Volume per atom of Na6WSnO8 (P2) as a function of biaxial strain in the (001) plane

For Na6WSnO8 (P2), the biaxial strain in the (001) plane is sought at which the volume per atom equals 12.34 Å³ within 0.04 Å³. All runs use PET-MAD-S 1.6 in UPET 0.3.1. Of all possible settings, only -1.2, 0, +1.2 and +2.4 % are covered by calculations.

A first calculation at 0 % returns 12.08 Å³. At this point the value is too low. From physics, stretching a crystal usually gives it more volume, so +1.2 % comes next, with a result of 12.32 Å³. That result meets the target of 12.34 Å³ within the tolerance, so no further runs are needed.